# Which of the crystals of space group P4/mmm has the wanted volume per atom?

The goal here is to find, among 13 crystals of space group P4/mmm, a crystal with a volume per atom of 10.7 Å³, within 0.5 Å³. Each candidate is calculated separately with PBEsol in GPAW 26.7.0. For every candidate, the mean atomic mass is already known. It is given in the following table.

| candidate | mean atomic mass (u) |
|---|---|
| Sr2VNiO6 | 38.1 |
| LaMnAg2 | 102.4 |
| RbLaHf2S6 | 77.4 |
| AlInAs2 | 72.9 |
| SrCdO2 | 58.0 |
| LuBi2BrO4 | 92.1 |
| ScInN2 | 46.9 |
| BaSiB12 | 21.1 |
| HfTiO4 | 48.4 |
| GeSn3Se4 | 93.1 |
| HgSnS2 | 95.9 |
| AlNi | 42.8 |
| Mg3Ag2P2S | 47.8 |

For crystals of space group P4/mmm, a higher mean atomic mass has mostly gone together with a larger volume per atom in earlier results, and this helps us decide which candidate to try. A first calculation for LaMnAg2 gives 20.3 Å³. Since the result is above the target, we look for a lower mean atomic mass. SrCdO2, at 58.0 u, gives 14.9 Å³. From a linear estimate, a mean atomic mass of about 23.5 u should hit the target. Of the remaining crystals, BaSiB12 is closest at 21.1 u, and its result is 10.5 Å³. That is close enough to 10.7 Å³, and the search among the crystals is complete.